**InAs (wurtzite): the biaxial strain in the (0001) plane required for a specified strain normal to the plane**

Calculations with PBEsol in VASP 6.6.1 were used to establish the biaxial strain in the (0001) plane at which InAs (wurtzite) attained a strain normal to the plane of -1.1 %, with a tolerance of 0.1 %. The grid of settings comprised -2, -1, +1 and +2 % only.

The search began at -2 %, where the value was 1.2 %. The value obtained so far was too high. Since a crystal that is stretched in a plane usually gets thinner across it, the next run used +1 %, which gave -0.6 %. A straight line through the last two runs reached the target at about +1.8 %. The nearest available setting was +2 %, which gave -1.1 %. This met the target: at +2 %, the value was -1.1 %, after three runs in total.